We search for the pressure that brings the volume per atom of Si5Ge2Sn3 (R3m) to 22.79 Å³ ± 0.09 Å³, using LDA in CP2K 2026.2. The accessible settings are limited to 0, 1.5, 3 and 6 GPa.

The first run, at 0 GPa, gives 23.53 Å³.

The search moves to 1.5 GPa, because the value is too high and pressure lowers the volume per atom. The result there is 23.06 Å³.

A linear estimate from the last two points gives about 2.4 GPa. The closest setting available, 3 GPa, gives 22.63 Å³.

No setting meets the target. Adjacent settings 1.5 GPa and 3 GPa give results on either side of 22.79 Å³, neither within the tolerance. With 22.63 Å³, 3 GPa is the closer of the two. A linear estimate between them places the target at about 2.4 GPa.